The aim is to identify, among 10 crystals that contain oxygen, a crystal with a band gap within 0.10 eV of 6.35 eV. The band gap is obtained with LDA in GPAW for a single candidate at a time. These calculations start from structures that had been relaxed with HSE06+D3. Known in advance for all candidates is the mean atomic mass, as listed here:

| candidate | mean atomic mass (u) |
|---|---|
| ZrW2O8 (P-3m1) | 53 |
| Bi2S2O (P4/nmm) | 100 |
| CO2 (Pbcn) | 15 |
| AsOF (Cc) | 37 |
| CO2 (rutile) | 15 |
| H2SeC10O2F4 (P-1) | 16 |
| CO2 (Pa-3) | 15 |
| FeC5O5 (C2/c) | 18 |
| ZrMo2O8 (P-3m1) | 37 |
| TeH2C10O2F4 (P-1) | 19 |

The selection is guided by a trend found earlier for crystals that contain oxygen: those with a higher mean atomic mass tend to have a smaller band gap.

For ZrMo2O8, the first candidate, the calculation yields 2.92 eV. Since the value is too low, CO2 (Pbcn) is calculated next, its mean atomic mass (15 u) being lower. The result is 6.34 eV. Its value lies within the tolerance, and this crystal is accordingly the one that was sought. The search required two runs.